I tried to determine the biaxial strain in the (0001) plane at which Ge5Se6S4 (P-3m1) reaches a mean nearest-neighbour distance of 2.556 Å, allowing a deviation of 0.002 Å. All runs were done with vdW-DF-C09 in SIESTA 5.4.2. I could only run the calculations at 0, +1.2, +2.4 and +3.6 %.

The first calculation was at 0 %, and the result was 2.531 Å.
The value so far was too low. Since stretching a crystal usually moves its atoms apart, I moved to +1.2 %, which gave 2.544 Å.
A linear estimate from the last two runs put the target at about +2.3 %. I could not use that value exactly, so I ran +2.4 % instead and obtained 2.557 Å.
That is close enough to the target of 2.556 Å, and the search ended after three runs.